For YSc4In3N8 (Pm), we look for the biaxial strain in the (001) plane at which the mean nearest-neighbour distance equals 2.255 Å to within 0.002 Å. Each run uses PET-MAD-S 1.6 in UPET. Calculations can be done at -1.6, -0.8, 0, +0.8 and +1.6 % only, which sets the resolution of the answer.

The first run, at 0 %, gives 2.271 Å. The current result is too high, and stretching a crystal usually moves its atoms apart. The search accordingly continues with -1.6 % and obtains 2.254 Å. This is within the tolerance, so the search stops here. An interpolation between the runs puts the exact value of 2.255 Å at about -1.506 %.